At what pressure does the lattice parameter b of Na2HgGeO4 (Pmm2) reach 4.281 Å, within 0.002 Å? We answer this with PBEsol calculations in VASP. Calculations can only be run at the following settings: 0, 1.5, 3 and 4.5 GPa.

Starting at 4.5 GPa, we obtain 4.252 Å. So far the result is too low, and pressure usually shortens the lattice parameters. That points to 1.5 GPa, which gives 4.281 Å. That falls within the tolerance, which ends the search after two runs.